Calculations at the PBEsol level with GPAW 26.7.0 were used to find the biaxial strain in the (11-20) plane for which the mean nearest-neighbour distance of Al2GaAs3 (P3m1) equals 2.445 Å to within 0.002 Å. No runs are possible at settings other than -2, -1, 0, +1 and +2 %.

The first calculation, performed at 0 %, yielded 2.461 Å.

The value obtained so far was too high. Since stretching a crystal usually moves its atoms apart, the search moved to -1 %, which gave 2.445 Å.

This meets the target: at -1 %, a value of 2.445 Å is obtained, close to 2.445 Å, after two runs.